We look for a crystal with a Young's modulus of 160 GPa, within 10 GPa, among 17 crystals that contain titanium. Each candidate is calculated separately with PET-OMat-S, using UPET 0.3.1.

Previous calculations supply the formation energy of all candidates, as shown in the table below.

| candidate | formation energy (eV/atom) |
|---|---|
| TiTaW2 (Cmm2) | -0.0066 |
| TiMo2SnS8 (C2/m) | -0.6633 |
| TiAl4CoNi2 (Pm) | -0.3105 |
| HfTiNbN3 (P-3m1) | -1.5110 |
| TiTaSiGe (Pmmn) | -0.3363 |
| HfTi2N3 (Immm) | -1.7811 |
| TiTa4Al18W (Cmmm) | -0.3044 |
| ZrTi2VSi6Ge2 (C222) | -0.4586 |
| TiTa2CN2 (P-3m1) | -1.1289 |
| TiTaC (P3m1) | -0.6366 |
| TiB (I4_1/amd) | -0.8068 |
| Ti2TaNi6Pt3 (Pmm2) | -0.5356 |
| TiNiWMo (F-43m) | -0.0529 |
| Ti2TaWN2 (P4mm) | -0.5603 |
| ZrTi2WN4 (P2/m) | -1.3121 |
| Ti5Al10Co (P4mm) | -0.4089 |
| Ti2AlCo2Ir (Amm2) | -0.5117 |

Among crystals that contain titanium, a higher formation energy has mostly gone together with a lower Young's modulus in earlier results, and the search uses this as a guide.

The search starts with Ti2TaWN2. Its calculated Young's modulus is 240 GPa.

Since the last result is too high, TiNiWMo is chosen next for its higher formation energy of -0.0529 eV/atom. The calculation gives 167 GPa.

This is the crystal the search was looking for, so no further candidates need to be checked.